Target transverse strain of NbW (Amm2) and the corresponding strain along [001] under uniaxial stress

For NbW (Amm2), the strain along [001] under uniaxial stress that brings the transverse strain to −0.3 % within 0.1 % was sought through calculations with MACE-MPA-0 in MACE. Only the values -1.6, -0.8, +0.8 and +1.6 % can be sampled in the calculations.

A first run was made at −0.8 % and gave 0.3 %.

Because a crystal that is stretched in one direction usually shrinks across it, a value that is too high indicates on which side the next setting should lie. Accordingly, +0.8 % was tried, with a result of −0.3 %. The target is thus reached at +0.8 %, with −0.3 %.